Finding the biaxial strain in the (11-20) plane that gives Al2AsP (R3m) a chosen mean nearest-neighbour distance

Calculations with PBEsol in VASP are used to find the biaxial strain in the (11-20) plane at which the mean nearest-neighbour distance of Al2AsP (R3m) comes to 2.4086 Å, within 0.0008 Å. The choice is limited to 0, +0.5, +1 and +1.5 %, since these are the only settings at which runs can be made.

The first run, at +0.5 %, gives 2.4029 Å. It is known that stretching a crystal usually moves its atoms apart. As the value obtained so far is too low, the search moves to +1 %, and the result there is 2.4084 Å. This is within the tolerance of the target, so the search ends after two runs.